We seek the strain along [1-100] under uniaxial stress at which Cr2GaC (P6_3/mmc) attains a volume per atom of 10.86 Å³, within 0.02 Å³, using PBEsol calculations in GPAW 26.7.0. Calculations are, however, available only at -3, -1.5, 0, +1.5 and +3 %, so the answer must be drawn from these settings alone.

Starting at -3 %, one obtains 10.63 Å³. Because stretching a crystal usually gives it more volume, a value that is too low indicates which side of the range to explore. The next run, at -1.5 %, yields 10.72 Å³. A straight line through the last two runs reaches the target at about +0.8 %. The nearest available setting is +1.5 %, which gives 10.89 Å³. The results at -1.5 % and +1.5 % fall on either side of the target. A run at the intermediate setting 0 % gives 10.80 Å³. Thus no available setting reproduces the target of 10.86 Å³ to within the tolerance. It lies between the values obtained for the adjacent settings 0 % and +1.5 %. The closer is +1.5 %, with 10.89 Å³, and interpolating in a straight line between the two gives about +1.0 %.